The task is to locate the biaxial strain in the (0001) plane for which the volume per atom of KInS2 (R-3m) equals 25.07 Å³, with a tolerance of 0.04 Å³. All runs use MACE-MPA-0 in MACE. Because the runs were restricted to -0.75, 0, +0.75 and +1.5 %, intermediate settings are not considered here.

Starting at 0 %, the calculation returns 24.56 Å³. It is known that stretching a crystal usually gives it more volume. With the current value too low, the search therefore continues at +0.75 %, where the result is 24.82 Å³. A straight line through the last two runs reaches the target at about +1.47 %. The nearest available setting is +1.5 %, which gives 25.09 Å³. That value is acceptable, and the search is complete.